For Al2AsPO8 (P222), a minimum direct gap of 6.41 eV is wanted, within 0.01 eV. The biaxial strain in the (100) plane that gives it is found from PBE0@PBE calculations in GPAW. Before these calculations, the structures had been relaxed with PBE+D3(BJ). Only the settings -2.4, -1.6, -0.8 and 0 % are available for runs.

The search is started at 0 %. The result is 6.26 eV. Too low a value was returned by the first run. That run had been made at an extreme setting. For this reason the remaining candidates all lie on one side, and -0.8 % is taken next. The result is 6.31 eV. The last two runs are joined by a straight line. It meets the target at about -2.40 %. At -2.4 %, the nearest setting, 6.41 eV is found. This is within the tolerance, and the search ends.